This section shows how to search a set of 11 crystals that contain barium for a density of states near the Fermi level of 1.964 states/eV per atom, within 0.020 states/eV per atom. The density of states near the Fermi level of each candidate is calculated in turn with PBE in GPAW.

Earlier calculations have already given the mean nearest-neighbour distance of every candidate. These values are collected in the following table.

```
candidate	structure	mean nearest-neighbour distance (Å)
BaV2PbSe6	P-6m2	2.7029
Ba6NaSc	P-6m2	4.1340
BaSrNb2O6	Fm-3m	2.2136
BaZn	CsCl type	3.5581
BaNaZn2Ge2	P-6m2	2.8129
BaSrTiRuO6	P4mm	2.1365
Ba3SrBi2	Immm	3.6206
BaRu2As2	I4/mmm	2.6512
BaGa4Au3	P4/mmm	2.7906
BaZrFe4P4	C2/m	2.3484
Ba2HfReO6	P4/mmm	2.2239
```

For crystals that contain barium, earlier results suggest a simple rule: where the mean nearest-neighbour distance is larger, the density of states near the Fermi level is mostly higher as well. We let this rule guide the search.

Our starting candidate is BaZn, whose density of states near the Fermi level is found to be 0.777 states/eV per atom. We are below the target, so we look for a larger mean nearest-neighbour distance. The choice falls on Ba6NaSc, with 4.1340 Å, which gives 1.973 states/eV per atom. This crystal therefore meets the target of 1.964 states/eV per atom, and the search is complete. It took two runs.